## Volume per atom of Ti2VSe2S4 (P3m1) against biaxial strain in the (0001) plane, aiming for a target value

This search looks for the biaxial strain in the (0001) plane giving Ti2VSe2S4 (P3m1) a volume per atom of 17.58 Å³, with a tolerance of 0.03 Å³. Each run is a PBE+D3(BJ) calculation in the unnamed code. Worth bearing in mind that runs are limited to -3, -2, -1 and 0 %.

We begin at -1 %, which gives 18.07 Å³.

-3 % was chosen next because stretching a crystal usually gives it more volume and the last value was too high. It comes out at 17.59 Å³.

This meets the target of 17.58 Å³ to within the tolerance, and the search ends.